Here's a search for the biaxial strain in the (10-10) plane at which SiC (P6_3mc) has a volume per atom of 9.997 Å³ (tolerance 0.020 Å³). All runs are PBEsol+D3(BJ), done in VASP 6.6.1. Runs are limited to -1, -0.5, 0, +0.5 and +1 %, and no other settings are available.

First run: -0.5 %, giving 10.090 Å³. As the value is too high and stretching a crystal usually gives it more volume, the search shifts to -1 %. That run gave 10.008 Å³. That's within the tolerance, so the search is done.